The goal is a volume per atom of 22.988 Å³ for GaInS2 (P-6m2), within 0.060 Å³, by adjusting the pressure. The runs below were done with PBE+D3(BJ) in the unnamed code. Only the following settings can be run: 0, 0.5, 1, 1.5 and 2 GPa.

A first run at 0 GPa comes out at 23.888 Å³.

So far the result is too high, and because pressure lowers the volume per atom, the search moves to 0.5 GPa. That run gives 23.503 Å³.

From a straight line through the two most recent results, the target should be at about 1.17 GPa. The run at 1 GPa, as close as possible to that, gives 23.175 Å³.

A straight line through the last two runs reaches the target at about 1.29 GPa. The nearest available setting is 1.5 GPa, which gives 22.885 Å³.

No setting hits the target. The target of 22.988 Å³ lies between the results for 1 GPa and 1.5 GPa, which are neighbouring settings, but neither result is within tolerance. The closest is 1.5 GPa, with 22.885 Å³. A straight line between the two results reaches the target at about 1.32 GPa.